### Locating the pressure at which CaPd2 (cubic Laves) attains a given density

At what pressure does the density of CaPd2 (cubic Laves) reach 7.509 g/cm³, within 0.020 g/cm³? We answer this with PBE calculations in SIESTA 5.4.2. Runs are limited to 0, 1.5, 3, 4.5 and 6 GPa, and no intermediate settings are available.

The first run, at 0 GPa, gives 7.291 g/cm³. Physically, pressure raises the density. As the value so far is too low, the next run was made with 1.5 GPa, which yields 7.400 g/cm³. A straight line through the last two runs reaches the target at about 3.0 GPa. The nearest available setting is 3 GPa, which gives 7.515 g/cm³. This lies within the tolerance, and the search is complete after three runs in total.